Selecting among crystals of four elements by effective electron mass

The search asks which of 9 crystals of four elements has an effective electron mass of 2.01 mₑ, within 0.05 mₑ. The effective electron mass is calculated with PBEsol in GPAW, one candidate at a time. Values of the minimum direct gap for all candidates, taken from earlier calculations, appear in the following table.

```
candidate           minimum direct gap (eV)
Zn2CdHgTe4 (I-4)                       0.52
ZrHf2SiO8 (I-4m2)                      4.23
Y2ScAlO6 (R-3)                         4.40
Sn2Pb4P2O13 (Imm2)                     1.38
MgCd2HgSe4 (I-42m)                     0.63
Hf2CoCuGe2 (R3m)                       0.96
ZrTiGe2O6 (Fm-3m)                      1.69
HfSiCO6 (P1)                           4.65
HfTiSe2S2 (C2)                         1.66
```

Earlier results for crystals of four elements show that those with a larger minimum direct gap mostly have a larger effective electron mass, and this guided the choice of candidates.

1. The search starts with Zn2CdHgTe4, whose effective electron mass comes out at 0.04 mₑ.
2. That result is too low, so the next candidate is a crystal with a larger minimum direct gap: HfSiCO6, whose minimum direct gap is 4.65 eV. It gives 2.01 mₑ.

This crystal is the one that was looked for, and the search stopped here.